We look for the strain along [001] under uniaxial stress that brings the transverse strain of WMo3 (P2/m) to -0.7 %, allowing a deviation of 0.1 %. Each run uses EAM in LAMMPS 22 Jul 2025. The available settings are -2.4, -1.2, +1.2 and +2.4 %, and no other values can be run.

At +1.2 %, the first calculation gives -0.4 %. The value so far is too high. Since a crystal that is stretched in one direction usually shrinks across it, the next setting to try is +2.4 %, which gives -0.7 %. This meets the target of -0.7 % within the tolerance, and the search ends.